We search 11 crystals that contain zinc for a Young's modulus of 70.50 GPa, allowing 3.00 GPa. The Young's modulus of each candidate is computed separately with PET-OMat-S in UPET.

Earlier calculations give the volume per atom of each candidate:

```
candidate,volume per atom (Å³)
La2ZnPd (P4/mmm),25.90
ZnO (wurtzite),12.41
LaZn2SnAs (P4/nmm),22.69
Zn3Ga3SbAs2S3 (Cm),23.16
Zn3Al3As2PS3 (Cm),21.45
Mn3Zn2Tl (P4/mmm),15.83
Hf2MnZnO6 (R3),12.19
Zn4TeS3 (P3m1),22.39
Zn2BeSe2S (P3m1),20.48
Mg3Zn3Se5S (Cm),24.64
MgZn3CdTe5 (R3m),31.87
```

In earlier results for crystals that contain zinc, the volume per atom and the Young's modulus mostly moved in opposite directions, with a larger volume per atom matching a lower Young's modulus. This informs which candidate comes next. Starting with Zn2BeSe2S, we obtain 81.70 GPa. To bring the value down, the next candidate has a larger volume per atom. This is LaZn2SnAs at 22.69 Å³, giving 21.35 GPa. Linear estimate from the last two results: a volume per atom of about 20.89 Å³. The nearest remaining candidate, Zn3Al3As2PS3 at 21.45 Å³, gives 94.84 GPa. From the last two results, a linear estimate points to a volume per atom of roughly 21.86 Å³. Among those left, Zn4TeS3 is closest with 22.39 Å³. It returns 73.13 GPa. This crystal falls within the tolerance and is therefore the match. The search took four runs.